We want to find the share of Sn replaced by Pt at which SnS2 (CdI2 type) has a volume per atom of 23.5 Å³, give or take 0.2 Å³. To get there we run rVV10 calculations in the unnamed plane-wave code. The settings we can run are 0, 25, 50, 75 and 100 %, and those are the only ones available to us.

Starting at 75 %, we get 20.2 Å³. Too low so far, and one run doesn't tell us the direction. We try 50 % next and get 21.3 Å³. From the last two runs, a linear estimate says about 0 %. We go to 0 %, as close as we can get, and the result is 23.6 Å³. Close enough, so no further runs are needed.